Looking for the biaxial strain in the (010) plane that gives YGa9In2N12 (P1) a mean nearest-neighbour distance of 1.9526 Å (within 0.0020 Å). Using MACE-MPA-0 in MACE. Settings are limited to -3, -1.5, 0, +1.5 and +3 %. Other values cannot be run.

At 0 % the value is 1.9775 Å.

So far the value is too high. We know that stretching a crystal usually moves its atoms apart. That points to -1.5 %, which gives 1.9645 Å.

From a straight line through the last two results: about -2.9 %. Nearest setting, -3 %, gives 1.9522 Å.

This meets the target of 1.9526 Å. Done after three runs.